# The band gap of crystals that contain sodium compared with a target value

Using PBEsol in GPAW, we calculate the band gap of 9 crystals that contain sodium one by one until one reaches 1.95 eV, within 0.09 eV.

The following table collects the formation energy of the candidates from earlier calculations.

| candidate | formation energy (eV/atom) |
|---|---|
| KNa2PS4 (I-42m) | -0.9425 |
| Na2LuAgI6 (Fm-3m) | -1.0928 |
| NaLiGa2Te4 (P-42c) | -0.5267 |
| Na2PNO6 (Pm) | -1.4898 |
| NaGaS2 (I-42d) | -0.9647 |
| NaTi2BiO6 (Fm-3m) | -2.3983 |
| NaLiGa8 (C2/m) | -0.1350 |
| Na3TlF6 (Fm-3m) | -2.2527 |
| NaLiIn2Se4 (I-4) | -0.7941 |

To choose among the candidates, we use what earlier results for crystals that contain sodium show: a higher formation energy mostly comes with a smaller band gap.

The first calculation, for Na3TlF6, gives a band gap of 3.52 eV.

That is too high, so the next candidate has a higher formation energy: Na2LuAgI6, with -1.0928 eV/atom. It gives 1.90 eV.

This crystal is the one that was looked for, so the search ends here.